## Finding the strain along [010] under uniaxial stress that gives LuYSi2O7 (C2) a target minimum direct gap

At which strain along [010] under uniaxial stress does the minimum direct gap of LuYSi2O7 (C2) come to 4.751 eV, within 0.005 eV? To answer this, PBE calculations are run in CP2K at several settings. Calculations are possible at 0, +0.75, +1.5 and +2.25 %. Settings in between these values are not covered.

The search starts at 0 %, where the result is 4.780 eV. With the first run at the edge of the available settings already too high, the search can only continue in one direction. It proceeds to +1.5 %, where the result is 4.714 eV. The last two results define a straight line that reaches the target at about +0.66 %. Since the closest setting available is +0.75 %, the next run uses it and gives 4.750 eV. This result is within the tolerance, so the search ends here.